The question is which biaxial strain in the (001) plane brings the band gap of GeSnO4 (Cmmm) to 0.709 eV, with a tolerance of 0.020 eV. It is answered with PBEsol+D3(BJ) calculations in SIESTA 5.4.2. The available settings are limited to -2, -1, 0, +1 and +2 %.

Starting at 0 %, the result is 0.486 eV. A second run at +1 % is needed to establish the direction, since the first value is too low. It gives 0.382 eV. Fitting a straight line to the last two results puts the target near -2.1 %. The run is made at -2 %, the nearest available setting, giving 0.710 eV. With this result the target of 0.709 eV is met within the tolerance, after three runs in total.

All runs are summarised below in order of execution.

| strain (%) | band gap (eV) |
|---|---|
| 0 | 0.486 |
| 1 | 0.382 |
| -2 | 0.710 |